For SiSnSe3S (single layer), the question is which biaxial strain in its plane gives a film height of 3.14 Å, within 0.01 Å. Calculations with PBEsol, run in GPAW, are used to answer it. Keep in mind that runs exist only for -1.2, 0, +1.2 and +2.4 %, so the answer must be one of these settings.

The first run, at 0 %, gives 3.11 Å. The value falls short of the target, but from one run the direction cannot be known. A second run at +1.2 % gives 3.08 Å. A straight line through the last two runs reaches the target at about -1.2 %. The nearest available setting is -1.2 %, which gives 3.14 Å. This is within the tolerance, so the search ends here.

For reference, the runs described in this section are listed below in the order they were performed.

| strain (%) | height (Å) |
|---|---|
| 0 | 3.11 |
| 1.2 | 3.08 |
| -1.2 | 3.14 |